The question is at which share of Se replaced by S the density of MgSe (zinc blende) comes to 2.91 g/cm³, within 0.06 g/cm³. The runs use PET-OMat-S in UPET. Runs are possible only at 0, 25, 50 and 100 %.

Run 1 is at 100 %. It gives 2.03 g/cm³. The first run used a setting at one end of the range. Its value was too low. Only settings on one side remain. The next run uses 50 %. It gives 2.65 g/cm³. From the last two runs, a straight line puts the target at about 29 %. At 25 %, the closest setting, the run gives 2.93 g/cm³. This is within the tolerance. The search ends.